We screen 8 crystals of the CdI2 type for a Fermi velocity of 7.37 ×10⁵ m/s, allowing 0.20 ×10⁵ m/s, with sequential PBE calculations in VASP.

The table below gives the mean nearest-neighbour distance of every candidate from earlier calculations.

```
candidate,mean nearest-neighbour distance (Å)
WMo2,2.7433
LiIn2,2.9962
Ta2N,2.1805
Ag2Cl,2.7937
SrSi2,2.6806
V2N,1.9988
Nb2N,2.1711
NbCo2,2.5205
```

For crystals of the CdI2 type, a larger mean nearest-neighbour distance mostly goes with a higher Fermi velocity in earlier results. We use this trend to choose the next candidate.

For LiIn2, the first candidate, the calculation gives 9.54 ×10⁵ m/s. Since the result is too high, the next candidate has a smaller mean nearest-neighbour distance. SrSi2 (2.6806 Å) gives 6.13 ×10⁵ m/s. A linear estimate from the last two results places the target near a mean nearest-neighbour distance of 2.7954 Å. The nearest remaining candidate, Ag2Cl with 2.7937 Å, yields 8.45 ×10⁵ m/s. A straight line through the last two results puts the target at a mean nearest-neighbour distance of about 2.7410 Å. Of the remaining candidates, WMo2 comes closest (2.7433 Å) and gives 7.39 ×10⁵ m/s. The crystal thus meets the target of 7.37 ×10⁵ m/s, and no further candidate is needed.